Matching a desired density within a set of crystals that contain oxygen

The question here is which of 13 crystals that contain oxygen has a density of 8.356 g/cm³, to within 0.100 g/cm³. I calculated the density of the candidates one after another with SevenNet-l3i5, using SevenNet 0.13.0. The table below gives the known mean atomic mass of every candidate.

| candidate | structure | mean atomic mass (u) |
|---|---|---|
| Ba3SrMn4O12 | P-3m1 | 45.57 |
| Sr2TiSnO6 | Fm-3m | 43.78 |
| LaLuTi2O6 | I-42m | 50.56 |
| MgHfIn2O6 | P-6m2 | 52.84 |
| ZnGeO2 | R-3m | 42.50 |
| Sr3NbInO7 | I4mm | 48.55 |
| LuTa2AlO8 | P2 | 57.65 |
| NbBiO5 | Cc | 54.55 |
| Zr2HfO6 | P-3m1 | 50.77 |
| SrMnTeO6 | P312 | 40.68 |
| Si3SnO8 | Imm2 | 27.58 |
| SnSiO4 | Cmmm | 35.13 |
| Sr2TaAlO6 | P4/mcc | 47.92 |

The choice of candidates was guided by earlier results for crystals that contain oxygen, in which a higher mean atomic mass was mostly accompanied by a higher density. The search opened with SnSiO4, which yielded 5.750 g/cm³. That is too low. Moving to a higher mean atomic mass, I calculated LuTa2AlO8, whose mean atomic mass is 57.65 u, and found 8.291 g/cm³. This agrees with 8.356 g/cm³ within the tolerance, so no further candidates needed to be examined.